## Screening copper-doped crystals for a target change in volume per atom

Among 9 copper-doped crystals, one with a change in volume per atom of −0.66 %, within 0.04 %, is sought. Calculations use EAM in LAMMPS 22 Jul 2025, one candidate per run.

The candidates and their distances to the site's neighbours, from earlier calculations:

| candidate | crystal structure | defect | mean distance to neighbours (Å) |
|---|---|---|---|
| AgAu7 | Fm-3m | Cu-doped, cell of 32 atoms | 2.84 |
| Al2Pt | I4/mmm | Cu-doped, +1% biaxial strain in the (001) plane, cell of 24 atoms | 2.51 |
| FeCo | R-3m | Cu-doped, cell of 32 atoms | 2.54 |
| Mg | fcc | Cu-doped, cell of 27 atoms | 3.12 |
| AgAu | R-3m | Cu-doped, cell of 32 atoms | 2.83 |
| FeNi | P4/mmm | Cu-doped, cell of 32 atoms | 2.54 |
| Al4Ag3 | I4/mmm | Cu-doped, cell of 35 atoms | 2.84 |
| AlPt | P2_13 | Cu-doped, cell of 32 atoms | 2.59 |
| CoNi2 | I4/mmm | Cu-doped, cell of 27 atoms | 2.51 |

For copper-doped crystals, earlier results link a larger distance to the site's neighbours to a smaller change in volume per atom in most cases. This trend guides which candidate comes next.

1. The search starts with Cu-doped Mg: change in volume per atom is −2.17 %.
2. To raise the value, Cu-doped AlPt (distance to the site's neighbours 2.59 Å, so smaller) is tried: −0.65 %.

The result lies within the tolerance, so the search stops at this crystal.